**Searching among films with (001) faces that contain germanium for a chosen ionisation energy**

The aim of this search is to find which of 10 films with (001) faces that contain germanium has an ionisation energy of 4.3 eV, within 0.1 eV. The ionisation energy is calculated with PBEsol in VASP for one candidate at a time. The crystal structures were not relaxed with the method used for the properties but, in a preceding step, with PBE.

The following table collects the band gap of every candidate, taken from earlier calculations.

| candidate | crystal structure | film | band gap (eV) |
|---|---|---|---|
| MgGeO3(001) | C2/c | 10.3 Å | 2.02 |
| SiGe(001) | Pmma | 5.6 Å, H-capped | 1.82 |
| GeO2(001) | P4_2/mnm | 5.8 Å | 2.16 |
| SiGe4(001) | C2/m | 16.5 Å, H-capped | 0.76 |
| HfGeO4(001) | I4_1/a | 10.6 Å | 3.40 |
| GeTe(001) | Pnma | 6.4 Å | 0.65 |
| Ge(001) | P4_32_12 | 9.0 Å, H-capped | 1.28 |
| GeSnO4(001) | P2_1/c | 10.3 Å | 1.03 |
| SiGeO4(001) | P2_1/c | 7.0 Å | 2.88 |
| Si3Ge(001) | P2/m | 20.3 Å, H-capped | 0.48 |

For films with (001) faces that contain germanium, it is known from earlier results that the band gap and the ionisation energy mostly rise together: those with a larger band gap tend to have a higher ionisation energy. This served as a guide in choosing.

Starting with Ge(001), the calculated ionisation energy is 5.1 eV.

With the result too high, SiGe4(001) is chosen next for its smaller band gap of 0.76 eV. It gives 4.6 eV.

As this is above the target, the next candidate is Si3Ge(001), whose band gap of 0.48 eV is smaller. Its calculation yields 4.3 eV.

This value meets the target within the tolerance, so this crystal is the one being looked for.